Which of 14 crystals that contain copper has a maximum zone-centre phonon frequency without LO shift of 432 cm⁻¹, within 10 cm⁻¹? We calculate the maximum zone-centre phonon frequency without LO shift candidate by candidate with PBEsol in SIESTA.

For each candidate we already know the mean atomic mass, given below:

<table>
<tr><th>candidate</th><th>structure</th><th>mean atomic mass (u)</th></tr>
<tr><td>SrCuSO</td><td>Pmmm</td><td>50</td></tr>
<tr><td>CuAgAu2Sn2</td><td>Cmcm</td><td>134</td></tr>
<tr><td>NaCu3S2</td><td>C2/m</td><td>46</td></tr>
<tr><td>Cu3Pt</td><td>Cu3Au type</td><td>96</td></tr>
<tr><td>Al2CuRu</td><td>P4/mmm</td><td>55</td></tr>
<tr><td>TaAl2Cu</td><td>I4/mmm</td><td>75</td></tr>
<tr><td>NiCu2Pb</td><td>Heusler</td><td>98</td></tr>
<tr><td>InCu2Sn</td><td>Cmmm</td><td>90</td></tr>
<tr><td>LiCu2Si</td><td>Heusler</td><td>41</td></tr>
<tr><td>Mg2CdCu</td><td>Heusler</td><td>56</td></tr>
<tr><td>TiCoCu2</td><td>Pmmm</td><td>58</td></tr>
<tr><td>YCu5</td><td>P6/mmm</td><td>68</td></tr>
<tr><td>LiCuPt</td><td>Imma</td><td>89</td></tr>
<tr><td>CuS</td><td>zinc blende</td><td>48</td></tr>
</table>

Among crystals that contain copper, a higher mean atomic mass has mostly gone together with a lower maximum zone-centre phonon frequency without LO shift in earlier results, and the search makes use of this.

1. We start with Cu3Pt. The calculation gives 246 cm⁻¹.
2. Too low. Next comes LiCu2Si, with a lower mean atomic mass of 41 u. We obtain 455 cm⁻¹.
3. Since the result is too high, we go to a higher mean atomic mass: CuS, at 48 u, gives 292 cm⁻¹.
4. A straight line through the last two results puts the target at a mean atomic mass of about 42 u. Among the remaining candidates NaCu3S2 comes nearest (46 u), and it gives 323 cm⁻¹.

The search ends here without a match. The results so far and the search rule place the wanted mean atomic mass between 41 u and 46 u, but none of the untried candidates falls in that range. The closest value comes from LiCu2Si, at 455 cm⁻¹.